YScV2O8 (I-4): strain normal to the plane against biaxial strain in the (001) plane

Calculations with PET-MAD-S 1.6 in UPET are used to find a suitable biaxial strain in the (001) plane for YScV2O8 (I-4). The target is a strain normal to the plane of 1.5 %. The tolerance is 0.1 %. Only the settings -1.5, -0.75, +0.75 and +1.5 % are available for runs.

The first run is at -0.75 %. It gives 0.7 %.
The value so far is too low. Since a crystal that is stretched in a plane usually gets thinner across it, the next setting is taken from the side this points to. That setting is -1.5 %. It gives 1.5 %.
This meets the tolerance. The workflow ends the search.